## Locating a chosen density of states near the Fermi level among crystals of space group P3m1

Which of 8 crystals of space group P3m1 has a density of states near the Fermi level of 0.11 states/eV per atom, within 0.02 states/eV per atom? To find out, the density of states near the Fermi level is calculated with r2SCAN in the unnamed plane-wave code for one candidate at a time.

The table that follows lists the volume per atom of each candidate, taken from earlier calculations.

| candidate | volume per atom (Å³) |
|---|---|
| Ag2AuSb | 20.0 |
| AlGa2As2N | 18.4 |
| AuBSe2 | 20.3 |
| Ge3Sn | 25.8 |
| ZrTa2SiC4 | 13.6 |
| Ti2VCN2 | 9.3 |
| PtTeSe | 23.8 |
| Hf3Al2MoN2 | 15.0 |

Within crystals of space group P3m1, earlier results show the density of states near the Fermi level mostly falling as the volume per atom rises, so that a larger volume per atom points to a lower density of states near the Fermi level. This guides the selection. Calculated first, AuBSe2 has a density of states near the Fermi level of 0.27 states/eV per atom. The result lies above the target. The next candidate therefore has a larger volume per atom, namely Ge3Sn at 25.8 Å³, and gives 0.05 states/eV per atom. A linear estimate from the two latest results places the target near a volume per atom of 24.3 Å³. Among the remaining candidates, PtTeSe (23.8 Å³) is closest, and its result is 0.27 states/eV per atom. In this case the search yields no crystal that meets the requirement. According to the calculations and the rule that directed the choice of candidates, the volume per atom sought lies between 23.8 Å³ and 25.8 Å³. None of the untried crystals has a value there. The closest of the results, 0.05 states/eV per atom, was obtained for Ge3Sn in the course of three runs.